**The mean nearest-neighbour distance of Al4GaP5 (Cm) as a function of biaxial strain in the (001) plane**

For Al4GaP5 (Cm), we want the biaxial strain in the (001) plane at which its mean nearest-neighbour distance equals 2.404 Å within 0.002 Å. Runs with GFN1-xTB in tblite settle this. Calculations were possible only at -2, -1, 0, +1 and +2 %.

The search begins at +2 %, with a result of 2.415 Å. The value so far is too high. Since stretching a crystal usually moves its atoms apart, the next setting should lie on the side that corrects this, so we try +1 %, which gives 2.410 Å.

A linear estimate from the last two runs puts the target near -0.2 %, so we run at 0 %, the closest setting available, and get 2.404 Å. The result is within the tolerance, so the search is complete after three runs in total.

Below is the full list of runs from this part of the work, in chronological order.

```
strain (%)  mean nearest-neighbour distance (Å)
2                                         2.415
1                                         2.410
0                                         2.404
```